Our goal is an effective electron mass of 0.32 mₑ, within 0.03 mₑ, among 10 crystals of four elements. We run r2SCAN in VASP 6.6.1 on one candidate at a time. Before running these calculations, we relaxed all structures with PBE.

For each candidate, the minimum direct gap is known from previous calculations:

| candidate | structure | minimum direct gap (eV) |
|---|---|---|
| SrLi3AlTe4 | P-43m | 1.94 |
| Sc2AlInN4 | P3m1 | 2.32 |
| YAlSi2O7 | C2 | 5.49 |
| Mg2ZrSiO6 | R3 | 5.26 |
| LiCdPO4 | I-4 | 4.26 |
| YTlSeS | R3m | 2.74 |
| CaZnPI | R3m | 2.20 |
| Zn4CdSe4S | R3m | 1.24 |
| Mg2HfGeO6 | R3 | 4.69 |
| Y2Al3BN6 | P3m1 | 2.02 |

We can use a trend from earlier results here. For crystals of four elements, those with a larger minimum direct gap mostly also have a larger effective electron mass. The first candidate is CaZnPI, and its effective electron mass comes out as 0.48 mₑ. Too high. We pick Zn4CdSe4S, whose minimum direct gap is smaller at 1.24 eV, and obtain 0.12 mₑ. From a straight line through the last two results, the target should sit at a minimum direct gap of about 1.77 eV. SrLi3AlTe4, with 1.94 eV, is the nearest remaining candidate and gives 0.33 mₑ. That matches the target within the tolerance, and the search ends with this crystal.